At what biaxial strain in the (001) plane does the mean nearest-neighbour distance of MoSiGe (I4mm) come to 2.6235 Å, within 0.0006 Å? This is settled by calculations with CP2K using PBEsol. It should be kept in mind that the available settings are limited to 0, +1, +2 and +3 %.

At 0 %, the initial calculation yields 2.6272 Å.

A value that is too high at the very end of the range leaves only the settings on one side to be tried, and the search accordingly moved to +2 %, where the result was 2.6234 Å.

As this result falls within the tolerance around the target of 2.6235 Å, the search stopped at this point.